**Finding the pressure at which MnGaCo2 (Heusler) reaches a chosen maximum atomic spin moment**

Using SIESTA 5.4.2 with PBE, several runs were made to find the pressure at which MnGaCo2 (Heusler) has a maximum atomic spin moment of 2.66 μB, allowing a difference of 0.01 μB. A separate method, PBEsol, was used to relax the crystal structures before these calculations were made. It should be kept in mind that runs are possible only at 0, 4, 8 and 12 GPa.

The value at 0 GPa, the first setting tried, is 2.74 μB. Since the first result was too high and it came from the setting at the very end of the range, the search had to move in the only direction left. This led to 4 GPa, which gave 2.71 μB.

The last two results suggest, using a straight line, that the target lies at about 10.7 GPa. The run at 12 GPa, the nearest available setting, gives 2.66 μB. This is within the tolerance of the target, so the search ends here.